We want to find the biaxial strain in the (0001) plane that brings the minimum direct gap of AlGa5In2N8 (P3m1) to 0.646 eV, within 0.006 eV. The minimum direct gap is calculated with RPBE, using SIESTA. The calculations were performed on crystal structures previously relaxed with PBE. Only the settings -1.6, -0.8, 0, +0.8 and +1.6 % can be used for the calculations.

The first run, at 0 %, gives 0.683 eV. That is above the target, but one point does not tell which way to go. A run at +0.8 % gives 0.709 eV. Drawing a straight line through the last two results gives about -1.14 % for the target. The closest setting that can be run is -0.8 %. It gives 0.646 eV. That is within the accepted range of the target, so the search finishes here.